Which biaxial strain in the (0001) plane brings the effective hole mass of W4Se7S (P3m1) to 1.039 mₑ, within 0.010 mₑ? Calculations with PBE, carried out in CP2K 2026.2, settle this. The structures used here come from an earlier relaxation with PBE+D3(BJ). Runs are possible at -1.2, 0, +1.2 and +2.4 % and at no other setting.

We begin at 0 %. The result is 0.933 mₑ. The result lies below the target. A single run cannot reveal the trend, so the next run is at +1.2 %. The value there is 0.855 mₑ. A straight line through the last two runs reaches the target at about −1.6 %. The nearest available setting is −1.2 %, and it gives 1.040 mₑ. This lies within the tolerance. The search ends here.

The complete sequence of runs is given in the table that follows. Each row corresponds to one run, in chronological order.

| strain (%) | hole mass (mₑ) |
|---|---|
| 0 | 0.933 |
| 1.2 | 0.855 |
| −1.2 | 1.040 |